The question is which of 14 crystals of space group I4/mmm that contain aluminium has a bulk modulus of 124.1 GPa to within 6.0 GPa. The bulk modulus is obtained candidate by candidate from PBE calculations in VASP 6.6.1. The following table gives the formation energy of every candidate, as found in earlier calculations.

| candidate | formation energy (eV/atom) |
|---|---|
| Al3Mo2 | −0.099 |
| Sc2AlN3 | −1.568 |
| Al2Pt | −0.722 |
| TiAl2 | −0.253 |
| TiAl3 | −0.408 |
| TaAl3 | −0.320 |
| Y2ScAlN4 | −1.375 |
| HfAl3 | −0.400 |
| Al4In | 0.089 |
| LiAl3 | −0.094 |
| Al2CoNi | −0.609 |
| AlFe2W | −0.235 |
| Al2Co | −0.423 |
| TiAl2Co2 | −0.328 |

To decide which candidate to try, we rely on earlier results for crystals of space group I4/mmm that contain aluminium, in which those with a higher formation energy mostly have a lower bulk modulus.

1. For the first candidate, TiAl2, the calculation gives 100.5 GPa.
2. The value is too low. A lower formation energy should help, so we take Al2Co, whose formation energy is −0.423 eV/atom, and obtain 142.2 GPa.
3. On a straight line through the last two points, the target corresponds to a formation energy of about −0.349 eV/atom. We therefore take TiAl2Co2, whose formation energy of −0.328 eV/atom is the closest left, and obtain 140.9 GPa.
4. Since the result is above the target, we turn to a crystal with a higher formation energy, namely TaAl3 (−0.320 eV/atom). It gives 132.5 GPa.

After four runs, the search stops without finding the crystal it was meant to find. The rule behind the search and the values obtained so far place the wanted formation energy between −0.320 eV/atom and −0.253 eV/atom, but no remaining candidate has a formation energy in that range. Of the crystals computed, TaAl3 came closest, with 132.5 GPa.